We determine at what pressure the mean nearest-neighbour distance of VPt (Pmma) comes to 2.674 Å within a tolerance of 0.002 Å. The calculations are carried out with MEAM in LAMMPS 22 Jul 2025. Only the settings 0, 2.5, 5 and 10 GPa are admissible in the runs, which means that the search proceeds over these values alone.

The first run, at 0 GPa, gives 2.677 Å. As the current result is too high and pressure usually brings the atoms closer together, the search continues on the side this indicates, with 2.5 GPa. That run gives 2.669 Å. The target of 2.674 Å is bracketed by the results for 0 GPa and 2.5 GPa, two neighbouring settings, but both remain outside the tolerance. Of the two, 0 GPa comes closest with 2.677 Å. Linear interpolation suggests that the target would be met at about 0.9 GPa.